Calculations with PBE in VASP 6.6.1 are used to identify the share of Nb replaced by Ta that brings the band gap of NaLiNb2O6 (R3) to 3.257 eV, within 0.010 eV. Prior to these calculations, the structures were relaxed with LDA. The set of permitted settings comprises 0, 25, 50, 75 and 100 % and nothing beyond these.

A first calculation is carried out at 100 % and returns 3.553 eV. The search began at the edge of the range of settings, where the computed value proved too high. All remaining candidates lie on a single side, and among them 75 % is examined next, with a result of 3.373 eV.

Drawing a straight line through the two most recent runs gives an estimate of about 59 %. Of the available settings, 50 % lies nearest, and the run there gives 3.284 eV. Since the previous change was in the right direction but too small, the setting is advanced to 25 %, where the result is 3.233 eV. The settings 25 % and 50 % are adjacent among those available, and the target of 3.257 eV lies between their results, yet neither result falls within the tolerance. The closer of the two is 25 %, with 3.233 eV. Linear interpolation between the two results places the target at about 37 %.

All of the runs are collected below, in the sequence in which they were made.

\begin{tabular}{lr}
\hline
share replaced (\%) & band gap (eV) \\
\hline
100 & 3.553 \\
75 & 3.373 \\
50 & 3.284 \\
25 & 3.233 \\
\hline
\end{tabular}